# Finding the share of Se replaced by S at which GeSe (single layer) reaches a target ionisation energy

The task is to find the share of Se replaced by S at which GeSe (single layer) has an ionisation energy of 4.94 eV, to within 0.03 eV. Calculations with MS2, performed in GPAW, provide the answer. All structures were first relaxed with PBE, and the calculations were then performed on them. Calculations can be carried out only at the following settings: 0, 25, 50, 75 and 100 %.

A first calculation is made at 50 %. The result is 4.80 eV.

The value is below the target, and one run alone does not indicate the direction of change. A second run at 75 % gives 4.96 eV.

This agrees with the target of 4.94 eV within the tolerance, which concludes the search after two runs.